Matching a target minimum direct gap within a set of crystals that contain zirconium

Among 10 crystals that contain zirconium, the goal is a minimum direct gap of 2.12 eV, within 0.07 eV. Candidates are calculated individually with PBEsol using VASP 6.6.1. The formation energy values below come from earlier calculations, one for each candidate.

| candidate | formation energy (eV/atom) |
|---|---|
| ZrSn2Pb3O9 (Pmm2) | −1.844 |
| ZrHfSe4 (P-4m2) | −1.068 |
| ZrSi3O8 (R3m) | −2.913 |
| ZrSi3O8 (Immm) | −2.814 |
| ZrTiSnPb3O9 (Cm) | −2.162 |
| Sc2ZrPbO6 (R32) | −2.909 |
| ZrTi2SnO8 (P-4m2) | −2.788 |
| SrZr2PbO6 (Fm-3m) | −2.944 |
| SrCaZrHfO6 (F-43m) | −3.353 |
| ZrHfO4 (Pmn2_1) | −3.562 |

Earlier results for crystals that contain zirconium suggest that a higher formation energy usually goes with a smaller minimum direct gap, and we use that to guide the choice.

I started with ZrSi3O8 (Immm), whose minimum direct gap comes out as 3.10 eV. That is too high, so the next candidate should have a higher formation energy: ZrTiSnPb3O9, with −2.162 eV/atom. It gives 2.83 eV. This is too high. Going to a higher formation energy leads to ZrSn2Pb3O9, at −1.844 eV/atom, which gives 2.08 eV. So this is the one, and the search ends after three runs.